The task is to identify which of 8 crystals that contain iridium has a density of states near the Fermi level of 0.13 states/eV per atom within 0.03 states/eV per atom. Candidates are calculated one after another with r2SCAN, using the unnamed plane-wave code. The table below summarizes the mean atomic mass of each candidate, which does not need to be calculated.

| candidate | structure | mean atomic mass (u) |
|---|---|---|
| Ni3Ag4Ir | R3m | 100.0 |
| PtRhIr2 | P4mm | 170.6 |
| PtIrRu3Si5 | P4mm | 83.1 |
| NiIrSi2 | Pmn2_1 | 76.8 |
| LaIrSi3 | I4mm | 83.1 |
| Zr2Ir | I4/mcm | 124.9 |
| CoIrSiGe | P2_1 | 88.0 |
| Ta7Ir | Pm-3 | 182.4 |

Candidates were chosen with reference to earlier results for crystals that contain iridium, which show that a higher mean atomic mass mostly goes with a higher density of states near the Fermi level. A first calculation is performed for LaIrSi3 and yields a density of states near the Fermi level of 0.30 states/eV per atom. As the value exceeds the target, a candidate with a lower mean atomic mass is chosen, namely NiIrSi2 (76.8 u), which yields 0.15 states/eV per atom. This is within the tolerance of the target, 0.13 states/eV per atom, and this crystal is therefore identified as the one sought. The search ended after two runs.